# Which of the crystals of space group Pm that contain silicon has the wanted bulk modulus

Which of these 9 crystals of space group Pm that contain silicon reaches a bulk modulus of 171.5 GPa? A miss of up to 2.0 GPa is allowed. We compute the bulk modulus of one candidate after another, using SevenNet-0 in SevenNet.

We start from known values. Earlier calculations give the volume per atom listed here for each candidate.

```json
[
  {"candidate": "Ni2PtRuSi4", "volume per atom (Å³)": 13.40},
  {"candidate": "NiPt5Si5Ge", "volume per atom (Å³)": 14.72},
  {"candidate": "Ni3IrSi3Ge", "volume per atom (Å³)": 13.15},
  {"candidate": "Ti3Co2NiSi2Ge", "volume per atom (Å³)": 13.26},
  {"candidate": "Mg3Ni4Si3", "volume per atom (Å³)": 14.24},
  {"candidate": "CoPdPt6Si8", "volume per atom (Å³)": 14.89},
  {"candidate": "TiSi2SnO8", "volume per atom (Å³)": 9.79},
  {"candidate": "CoNi2PdSi2Ge2", "volume per atom (Å³)": 13.54},
  {"candidate": "CoNiPd2Si2Ge2", "volume per atom (Å³)": 14.12}
]
```

We use a rule from earlier results for crystals of space group Pm that contain silicon. A larger volume per atom usually comes with a lower bulk modulus. This guides the choice. Start with Ti3Co2NiSi2Ge. The calculated bulk modulus is 164.5 GPa. A smaller volume per atom should bring the value up. So we try Ni3IrSi3Ge, at 13.15 Å³. The result is 165.7 GPa. Too low. The next candidate should have a smaller volume per atom. We take TiSi2SnO8 (9.79 Å³), which gives 238.9 GPa. Consider where the search has led. The rule we followed, together with the results, puts the volume per atom of the wanted crystal between 9.79 Å³ and 13.15 Å³. We have no untried candidate in that range, so the search stops. Of all the results, that of Ni3IrSi3Ge came nearest, at 165.7 GPa.